This experiment searches 13 crystals that contain calcium for a maximum zone-centre phonon frequency without LO shift of 637.7 cm⁻¹, with a tolerance of 10.0 cm⁻¹. The maximum zone-centre phonon frequency without LO shift of each candidate is obtained separately with PBE in VASP.

For each candidate, the volume per atom is already available from previous calculations, as follows.

```
candidate	structure	volume per atom (Å³)
Ca2Li2SbAs	P4mm	30.4
CaPbF4	P4/mmm	15.9
CaTiO3	R3m	11.9
CaMgH4	P2_1/m	10.7
CaZn6CdS8	P-42m	22.1
CaLu2S4	spinel	26.0
CaFe2AsP	I4mm	15.5
Ca2GeO4	Pbam	12.2
CaZrO3	P4mm	14.5
CaZn3S4	Amm2	23.8
Ca2CdHgS4	P3m1	29.0
SrCaSi	Pnma	30.4
CaTiSO2	P3m1	14.3
```

The choice is guided by earlier results for crystals that contain calcium: in most of them, a larger volume per atom is accompanied by a lower maximum zone-centre phonon frequency without LO shift.

CaPbF4 is calculated first, giving a maximum zone-centre phonon frequency without LO shift of 351.8 cm⁻¹. This is too low, so a crystal with a smaller volume per atom is taken next: CaMgH4, with 10.7 Å³. It gives 1403.4 cm⁻¹. On a linear estimate the target corresponds to a volume per atom of about 14.5 Å³. Among those left, CaZrO3 lies closest with 14.5 Å³. Its result is 582.2 cm⁻¹. Linear estimate from the last two results: a volume per atom of about 14.2 Å³. The closest candidate left is CaTiSO2, at 14.3 Å³, which gives 622.4 cm⁻¹. Since the value lies below the target, Ca2GeO4 is chosen for its smaller volume per atom of 12.2 Å³. Its result is 636.2 cm⁻¹. The result matches the target of 637.7 cm⁻¹, so this crystal is the one looked for, found after five runs.